This page records a search for the share of Ta replaced by Nb that brings the band gap of Ta3N5 (Cmcm) to 2.678 eV (tolerance 0.020 eV), using PBE0@PBE in GPAW. I used structures that had already been relaxed with PBEsol. Runs are possible at 0, 33.3, 66.7, 83.3 and 100 % and at no other settings.

At 100 % the result is 2.620 eV. The next run uses 83.3 % and gives 2.675 eV. I chose it because the first run, made at the extreme setting, gave a result that was too low, so only settings on one side were left. That is within the tolerance, so the search ends here.